A hunt through point defects in crystals that contain gallium for a given change in volume per atom

Which of 9 point defects in crystals that contain gallium has a change in volume per atom of 0.51 %, within 0.10 %? We calculate the change in volume per atom of one candidate at a time with GFN1-xTB in tblite 0.8.0. From earlier calculations, the distance to the site's neighbours of each candidate is known. The values are as follows.

| candidate | crystal structure | defect | mean distance to neighbours (Å) |
|---|---|---|---|
| Ga3InP4 | R3m | S-doped, cell of 32 atoms | 2.508 |
| Ga2AsP | R3m | Cd-doped, cell of 28 atoms | 2.661 |
| Al2Ga3As2P3 | Cm | 11.1% Hg | 2.661 |
| AlGa7As8 | Pm | N-doped, cell of 32 atoms | 2.172 |
| Al2GaAs2P | Cm | 11.1% Te | 2.645 |
| Ga5InAs3P3 | Pm | S-doped, cell of 24 atoms | 2.542 |
| Ga8SbAs7 | R3m | Zn-doped, cell of 48 atoms | 2.581 |
| Ga5InBAs7 | R3m | 5% Be | 2.294 |
| Al2Ga2SbAs3 | Amm2 | Si-doped, cell of 48 atoms | 2.387 |

Earlier results for point defects in crystals that contain gallium show that those with a larger distance to the site's neighbours mostly have a larger change in volume per atom as well. This trend guides the choice of candidates.

1. The first candidate is S-doped Ga5InAs3P3, and its change in volume per atom comes out at 1.26 %.
2. That is too high, so we pick a crystal with a smaller distance to the site's neighbours: S-doped Ga3InP4, with 2.508 Å. It gives 1.09 %.
3. The last two results, joined by a straight line, suggest a distance to the site's neighbours of about 2.392 Å. Among those left, Si-doped Al2Ga2SbAs3 (2.387 Å) fits best. Its result is 0.50 %.

This crystal fits the target, and the search finishes after three runs.